For Al4SbAsN2 (P3m1), the lattice parameter a should be 3.1719 Å, within 0.0090 Å. Which pressure gives this? PBEsol calculations in VASP 6.6.1 are used to find out. The choice of setting is limited to 0, 5, 10, 15 and 20 GPa.

Start at 20 GPa. The result is 2.9897 Å. So far the value is too low. Since pressure usually shortens the lattice parameters, we move to 15 GPa. The result is 3.0240 Å. The last step helped, but more is needed. So the next run is at 5 GPa. It gives 3.1011 Å. A straight line through the last two runs reaches the target at about -4.2 GPa. The nearest available setting is 0 GPa. It gives 3.1682 Å. The value lies within the tolerance, so we stop.

The runs are collected in the following table, in the order they were made.

| pressure (GPa) | a (Å) |
|---|---|
| 20 | 2.9897 |
| 15 | 3.0240 |
| 5 | 3.1011 |
| 0 | 3.1682 |